At which pressure does the density of YSn3 (Fm-3m) reach 6.72 g/cm³, within 0.02 g/cm³? We answer this with PET-OMat-S calculations in UPET. Runs can be performed at 0, 1, 2 and 3 GPa, but not at any intermediate setting.

At 0 GPa, the first result is 6.60 g/cm³.

The result so far is too low. Since pressure raises the density, we move to 2 GPa, which gives 6.84 g/cm³.

A straight line through the last two runs reaches the target at about 1.0 GPa. The nearest available setting, 1 GPa, gives 6.73 g/cm³.

This is within the tolerance, so the search ends here after three runs.